Which of 11 crystals that contain aluminium has a minimum direct gap of 0.4 eV, within 0.1 eV? The minimum direct gap is calculated with r2SCAN+rVV10 in VASP, one candidate at a time. All structures used here come from an earlier relaxation with PBEsol. The table below gives the known mean atomic mass of each candidate.

```
candidate   structure  mean atomic mass (u)
AlGaIn2N4        P3m1                  47.8
ScAlInN3         P3m1                  38.1
Al2GaInN4       P-42m                  36.8
Al3In2N5          R3m                  38.1
ScAlO3            R3c                  24.0
Al6Sb2AsP3         Pm                  47.8
Sc3AlN4          Imm2                  27.2
AlGaBi2O6          R3                  61.1
AlIn3SbAs3       Pmm2                  89.7
TaAlO4           Cmmm                  45.3
ZnAlInO4          R3m                  38.7
```

The choice is guided by a trend seen earlier for crystals that contain aluminium. Those with a higher mean atomic mass mostly show a smaller minimum direct gap.

The search begins with ScAlInN3, whose minimum direct gap is 2.7 eV. Since the value lies above the target, we take AlGaBi2O6, whose mean atomic mass is higher at 61.1 u. Its result is 3.6 eV. AlGaBi2O6 does not follow the rule of thumb: its result is further from the target. Other factors besides mean atomic mass play a part, so we go on. Since the value lies above the target, we take AlIn3SbAs3, whose mean atomic mass is higher at 89.7 u. Its result is 0.4 eV. So this crystal meets the target 0.4 eV, and no further candidates need to be checked.